I searched 9 crystals that contain tin for a minimum direct gap of 4.418 eV, allowing 0.090 eV either way, calculating one candidate at a time with PBE0 in VASP 6.6.1. I took the crystal structures as relaxed with PBE and did not relax them again.

The mean atomic mass of each candidate was already known. I list it below.

\begin{tabular}{lr}
\hline
candidate & mean atomic mass (u) \\
\hline
HfPtSn (half-Heusler) & 164 \\
SnPbO3 (cubic perovskite) & 75 \\
SnSiO4 (Cmmm) & 35 \\
SnSiO4 (F-43m) & 35 \\
PbSnS2 (R-3m) & 98 \\
Ba2TiSnO6 (P4mm) & 54 \\
Si2SnO6 (C2) & 30 \\
HfSnO4 (P-42\_1m) & 60 \\
MgSnO3 (R-3) & 38 \\
\hline
\end{tabular}

Earlier results show that, among crystals that contain tin, a higher mean atomic mass mostly goes with a smaller minimum direct gap. This guided which candidate I tried next. For the first candidate, Si2SnO6, I obtained 6.010 eV. The result was above the target, so the next run was SnPbO3, with its higher mean atomic mass of 75 u. It gave 4.384 eV. With this result within the tolerance, the search is over after two runs, and this is the crystal I was after.